The aim is the biaxial strain in the (001) plane at which the volume per atom of Mg3Zn2CdO6 (Cm) comes to 12.920 Å³, within 0.020 Å³. The runs use MACE-MPA-0 in MACE. Only the settings -1.2, 0, +1.2 and +2.4 % can be computed.

A first calculation at −1.2 % returns 12.768 Å³. It is known that stretching a crystal usually gives it more volume. The value so far is too low, so the search continues with +1.2 %, which yields 13.079 Å³. The linear estimate from the last two runs is about 0.0 %. The closest setting available is 0 %, which gives 12.929 Å³. That result meets the target of 12.920 Å³ within the tolerance. The search stops after three runs.

Each run mentioned above appears in the table below, earliest first.

| strain (%) | volume per atom (Å³) |
|---|---|
| −1.2 | 12.768 |
| 1.2 | 13.079 |
| 0 | 12.929 |